Tuning the Fermi velocity of CoNiO2 (R-3m) through the biaxial strain in the (11-20) plane

At which biaxial strain in the (11-20) plane does CoNiO2 (R-3m) attain a Fermi velocity of 1.230 ×10⁵ m/s within 0.010 ×10⁵ m/s? I address this question with PBEsol in SIESTA 5.4.2. Before these calculations, I relaxed the crystal structures with a different method, PBE. For this question I was limited to -2.4, -1.2, 0, +1.2 and +2.4 %.

I begin at +2.4 %, where I find 1.349 ×10⁵ m/s. My first result, obtained at one limit of the settings, exceeded the target. With only one direction left to explore, I ran 0 % next and obtained 1.308 ×10⁵ m/s. The change was in the right direction yet too small. I move further, to -1.2 %, and obtain 1.233 ×10⁵ m/s. This is close enough to 1.230 ×10⁵ m/s to meet the tolerance, and I stopped there.